This entry records the search for a crystal, among 10 crystals of three elements, with a minimum direct gap of 16.14 eV, within 0.20 eV. The minimum direct gap is calculated with DD-RSH-CAM in VASP 6.6.1, one candidate at a time. The crystal structures had been relaxed with HSE06 before these calculations were performed.

Each candidate is listed below with its previously known mean atomic mass.

```
candidate  structure  mean atomic mass (u)
Al5Sb3Te3       Pmm2                  80.3
TiPbS3          P4mm                  70.2
Ca2PbO4       I4/mmm                  50.2
SrWS4         I4_1/a                  66.6
NaBF4           Cmcm                  18.3
Ca2ZrO4       I4/mmm                  33.6
In2Ge2O7        C2/m                  44.3
SrPb3O4         I4mm                  96.7
SrTiO3          R-3c                  36.7
AlAgS2          P3m1                  49.7
```

In earlier results for crystals of three elements, those with a higher mean atomic mass have, for the most part, a smaller minimum direct gap. The selection of candidates takes this into account.

For the first candidate, Ca2PbO4, the calculation yields 4.40 eV. This lies below the target. With its lower mean atomic mass of 18.3 u, NaBF4 is calculated next and gives 16.27 eV. This is close enough to the target of 16.14 eV, and the search concludes with this crystal after two runs.